The question is this. At which thickness of a film with (100) faces does the surface energy of InBi (P4/nmm) reach 0.503 J/m², within 0.003 J/m²? Calculations with PBEsol in GPAW will answer it. Runs are possible at 4.9, 7.3, 9.7 and 12.2 Å, and at no other setting.

We begin at 12.2 Å. The result is 0.509 J/m².

The value from the first run is too high. That run used the outermost setting, so nothing lies further in that direction. We therefore turn to 9.7 Å, and obtain 0.502 J/m².

The result is close enough to 0.503 J/m². The search is complete after two runs.